At which shear strain between [1-100] and [11-20] does the minimum direct gap of Al3GaO6 (R3) reach 4.434 eV, within 0.010 eV? This is determined by calculations with PBE in the unnamed code. No settings other than 0, +2.25, +4.5 and +6.75 % can be run.

The first run is made at 0 %. Result: 4.636 eV. With the first value too high and the first setting already at the edge of the range, all remaining candidates lie on one side. The run at +4.5 % followed, giving 4.509 eV. The linear estimate is about +7.2 %. Nearest setting: +6.75 %. Result: 4.429 eV. The value is within the tolerance, and the search was stopped here, after three runs.